Among 12 crystals of space group R-3, we calculate the band gap of one candidate at a time with LDA in GPAW 26.7.0, looking for one within 0.200 eV of 4.065 eV. These calculations start from structures that had already been relaxed with another method, r2SCAN. The mean atomic mass of every candidate is already known:

| candidate | mean atomic mass (u) |
|---|---|
| NaTaO3 | 50.39 |
| ZnGeO3 | 37.20 |
| AlInS3 | 47.60 |
| Zr3Hf3AlPb | 130.42 |
| RbAsF6 | 34.30 |
| NaY2FeO6 | 35.26 |
| WSeO6 | 44.85 |
| La3Rh2 | 124.51 |
| MgAg2C2O6 | 32.73 |
| TiZnF6 | 28.40 |
| PdPt3Te8 | 142.71 |
| Zr3Hf3AlSn | 119.35 |

Earlier results for crystals of space group R-3 offer a useful guide: those with a higher mean atomic mass mostly have a smaller band gap.

MgAg2C2O6 goes first, and its band gap comes out at 1.197 eV. The value lies below the target. A crystal with a lower mean atomic mass should help, so TiZnF6 (28.40 u) is next, giving 4.144 eV. This is the crystal we were looking for.